The question is at which thickness of a hydrogen-capped film with (110) faces the minimum direct gap of SiC (zinc blende) equals 2.44 eV, to within 0.04 eV. It is answered by PBE calculations carried out in Quantum ESPRESSO. Runs are available only at the following settings: 6.2, 9.2, 12.3 and 15.4 Å.

At 9.2 Å, the calculated value is 2.03 eV. The value is too low, and the direction of change is not yet known. A second run at 12.3 Å gives 1.83 eV.

Since the last step increased the deviation, the search moves to 6.2 Å, on the other side. It gives 2.46 eV. The search is terminated: the tolerance is satisfied after three runs.

Runs, in chronological order:

| thickness (Å) | minimum direct gap (eV) |
|---|---|
| 9.2 | 2.03 |
| 12.3 | 1.83 |
| 6.2 | 2.46 |